The runs below search 11 crystals of space group Immm for one with a net spin moment per atom of 1.3 μB, within 0.1 μB. Candidates are taken in turn, and each is calculated with PBEsol in VASP. The following table lists the candidates together with their mean nearest-neighbour distance, which earlier calculations had already provided.

```
candidate  mean nearest-neighbour distance (Å)
TaFe2B4                                 1.9324
Gd2TiN3                                 2.2551
Eu2MgO3                                 2.2830
TiNbV2O8                                1.9458
Ni6Pd                                   2.4329
ScMn2S3                                 2.5306
Ti3VO8                                  1.9244
TiV3O8                                  1.9077
ZnNi4O5                                 2.0543
RuSi3O8                                 1.7941
CrGe2SeS2                               2.5856
```

For crystals of space group Immm, earlier results show that the mean nearest-neighbour distance and the net spin moment per atom mostly rise together, with a larger mean nearest-neighbour distance usually meaning a larger net spin moment per atom. This pattern guided which candidates were tried.

The first candidate is TiNbV2O8, which gives 0.2 μB.

To bring the value up, the search turns to Eu2MgO3, which has a larger mean nearest-neighbour distance of 2.2830 Å. Its result is 2.3 μB.

A straight line through the last two results puts the target at a mean nearest-neighbour distance of about 2.1224 Å. Of the candidates left, ZnNi4O5 comes closest, with 2.0543 Å, and gives 0.5 μB.

The value falls short, so Gd2TiN3 is calculated next, as its mean nearest-neighbour distance of 2.2551 Å is larger. This gives 2.3 μB.

The search ended after four runs without a match. Taken together, the results so far and the rule that guided the search point to a crystal with a mean nearest-neighbour distance between 2.0543 Å and 2.2551 Å, but none of the untried candidates falls in that range. The closest result was that of ZnNi4O5, at 0.5 μB.